The search covers 15 crystals of four elements, of which one with a band gap of 1.29 eV, to within 0.10 eV, is required. Each candidate is calculated individually with AM05 in SIESTA 5.4.2. Earlier calculations provide the formation energy for every candidate, as given in the following table.

| candidate | structure | formation energy (eV/atom) |
|---|---|---|
| Ta2V2Si7Ge | Imm2 | -0.4948 |
| MnCdSeS | R3m | -0.3885 |
| Zn3Hg2Se3S2 | R3m | -0.4305 |
| BaSrZr2O6 | Amm2 | -3.4048 |
| LaNbPb2O6 | C2/m | -2.2730 |
| TlBiSeS | C2/m | -0.4605 |
| Hf2NbWGe8 | Pmmm | -0.2767 |
| AlIn2SbN2 | Imm2 | -0.0613 |
| YZrHfTi | Cm | 0.1458 |
| Al2GaInO6 | Cm | -2.2748 |
| Mg3PbSe2S2 | Cmmm | -1.1040 |
| La6ZnInC2 | P4/mmm | -0.1516 |
| LaTa3Pb3O12 | R3m | -2.4793 |
| MgPbSeS | R3m | -0.9257 |
| ScAl2InO6 | Cm | -2.7274 |

Previous results for crystals of four elements indicate that the band gap is mostly smaller where the formation energy is higher. This relation informs the selection.

The first candidate is LaNbPb2O6, for which the band gap comes out as 1.91 eV. The result lies above the target. A candidate with a higher formation energy is therefore selected, namely Mg3PbSe2S2, at -1.1040 eV/atom, and its calculation yields 1.25 eV. With this value, the crystal meets the target of 1.29 eV and the search is complete after two runs.